Which of 13 crystals of space group Pm-3m that contain boron has a volume per atom of 11.0 Å³, within 0.7 Å³? The volume per atom is calculated with PBE in the unnamed code, one candidate at a time. Below, each candidate is listed with its known mean atomic mass.

```
candidate  mean atomic mass (u)
AlFe3B                     41.1
Ta3BN3                     85.1
CdCo3B                     60.0
LaB6                       29.1
Na3ZrB                     34.2
Ba3B2                      86.7
BaTl3B                    152.3
Zr3B5                      41.0
BeB12                      10.7
Mn3SiB                     40.7
La3B2                      87.7
Hf2B3                      77.9
ScBF6                      21.2
```

The choice among crystals of space group Pm-3m that contain boron is guided by earlier results. Within crystals of space group Pm-3m that contain boron, a higher mean atomic mass mostly comes with a larger volume per atom.

A first calculation for CdCo3B yields 11.8 Å³.

Too high, so the search moves to a lower mean atomic mass. AlFe3B, with 41.1 u, gives 10.8 Å³.

The search ends with this crystal, which meets the target of 11.0 Å³ after two runs.